# Si3Sn (Pmn2_1): adjusting the shear strain between [010] and [100] to obtain a set minimum direct gap

This search looked for the shear strain between [010] and [100] that gave Si3Sn (Pmn2_1) a minimum direct gap of 0.781 eV, within 0.004 eV. The minimum direct gap was calculated with HSE06, using VASP 6.6.1. The crystal structures used here had been relaxed beforehand with r2SCAN. The only settings at which runs could be carried out were 0, +1.8, +3.6 and +5.4 %.

A first run was made at +5.4 %. It gave 0.740 eV. With the first result too low at the outermost setting, only one direction was left to search. I then ran +1.8 %, and it gave 0.811 eV. A straight line through the last two runs reached the target at about +3.3 %. The nearest available setting was +3.6 %, which gave 0.780 eV. This result was close enough to the target of 0.781 eV, and the search was stopped after three runs.